This section concerns the share of Se replaced by Te needed for the lattice parameter b of GeSe (single layer) to reach 4.5046 Å, within a tolerance of 0.0060 Å. I ran PET-OMat-S calculations in UPET at successive settings. Calculations can be carried out only at the following settings: 0, 25, 50, 75 and 100 %.

The first run, at 50 %, gave 4.4773 Å. With the result below the target and no direction yet known, I tried 75 % next, which gave 4.4921 Å. A linear estimate from the last two runs places the target near 96 %. I therefore ran at 100 %, the closest setting available, and obtained 4.5205 Å. For the adjacent settings 75 % and 100 %, the results enclose 4.5046 Å but remain outside the tolerance. I found the closest agreement for 75 %, with 4.4921 Å. Linear interpolation between 75 % and 100 % suggests that the target corresponds to about 86 %.